The target is a maximum atomic spin moment of 2.008 μB for La2Ga4FeNi (Amm2), within 0.007 μB, and the variable to adjust is the biaxial strain in the (001) plane. Each run was a calculation with vdW-DF-C09 in SIESTA 5.4.2. Prior to the calculations reported here, each structure was relaxed with PBE. Because the available runs cover just 0, +1.2, +2.4 and +3.6 %, the question can only be answered to the resolution of these settings.

The first run, at 0 %, gives 1.955 μB. The first run used the setting at one end of the available range, and the value it gave was too low. This meant that only the settings on one side of it were left to try, so the next run used +1.2 %, which gave 2.006 μB. As this falls within the tolerance, no further runs were needed.